Searching crystals that contain aluminium for a given Young's modulus

Target: a Young's modulus of 46.29 GPa, give or take 8.00 GPa. Candidates: 16 crystals that contain aluminium. Method: SevenNet-0 in SevenNet, one crystal per run. For every candidate, the mean nearest-neighbour distance is available from earlier calculations. They are listed below.

```
candidate   structure  mean nearest-neighbour distance (Å)
ScAlAg2O4       P-3m1                                2.058
AlGaBAs3         P3m1                                2.292
Al2In3As5          Cm                                2.556
Sc8AlGaN10        P-1                                2.184
AlGa3InP5        Imm2                                2.405
Al2Pt8Te       P4/mmm                                2.715
AlInO3             R3                                1.971
Al4GaInN6        P3m1                                1.928
Al6AsP5         P-4m2                                2.390
AlGa3Sb2P2       Pmm2                                2.472
AlGa2InSb4         Cm                                2.721
AlGa4PN4         Imm2                                2.007
KAlTe2           P3m1                                2.775
Zn2AlIn3O8       R-3m                                2.035
AlRu2Si        P4/mmm                                2.555
AlInS3            R-3                                2.445
```

Earlier results on crystals that contain aluminium link the two properties. Where the mean nearest-neighbour distance is larger, the Young's modulus is mostly lower, and this guides which candidate to try.

We start with Zn2AlIn3O8, which gives 147.83 GPa. The result is above the target, so we move to a larger mean nearest-neighbour distance. AlGa3InP5 has 2.405 Å and gives 77.45 GPa. The last two results, on a straight line, point to a mean nearest-neighbour distance of about 2.569 Å. Al2In3As5 is closest with 2.556 Å and gives 57.26 GPa. Join the last two results with a straight line and the target falls at a mean nearest-neighbour distance near 2.638 Å. We take Al2Pt8Te, with 2.715 Å, and get 64.49 GPa. The rule of thumb fails for Al2Pt8Te: its result moves away from the target. The mean nearest-neighbour distance is not the whole story, and we keep going. Since that is too high, we pick a crystal with a larger mean nearest-neighbour distance, namely KAlTe2 at 2.775 Å. It gives 11.44 GPa. Linear estimate from the last two results: a mean nearest-neighbour distance of about 2.736 Å. The closest remaining candidate is AlGa2InSb4 (2.721 Å). Result: 38.52 GPa. This crystal meets the condition, and the search ends here.